### Tuning the maximum atomic spin moment of VO (I4/mmm) by pressure

Using Quantum ESPRESSO 7.5 and PBE, a series of runs was performed on VO (I4/mmm) to locate the pressure at which its maximum atomic spin moment equals 1.73 μB within 0.01 μB. Only the following settings can be computed: 0, 2, 4 and 8 GPa.

The first run, at 0 GPa, gives 1.75 μB. The value from the first run, taken at an end of the range, was too high. Since the search cannot go further in that direction, it proceeds to 2 GPa, where the value is 1.73 μB. This agrees with the target of 1.73 μB within the tolerance, and the search ends after two runs.